To find the strain along [001] under uniaxial stress at which AlInSbP (Pmm2) has a band gap of 0.400 eV within 0.007 eV, runs at several settings are calculated with PBE in Quantum ESPRESSO 7.5. Structural relaxation was done beforehand with PBEsol, a different method from that of the calculations themselves. Calculations are available only at -3, -2, -1 and 0 %.

The calculation at -3 %, the first in the series, gives 0.419 eV. The search began at the end of the range of settings, where the result came out too high. This leaves settings on one side only. With -2 % the calculation gives 0.384 eV. No available setting meets the target of 0.400 eV. Its value lies between the results for the neighbouring settings -3 % and -2 %, but both miss the tolerance. The nearest is -2 %, at 0.384 eV, and a linear interpolation places the target at about -2.5 %.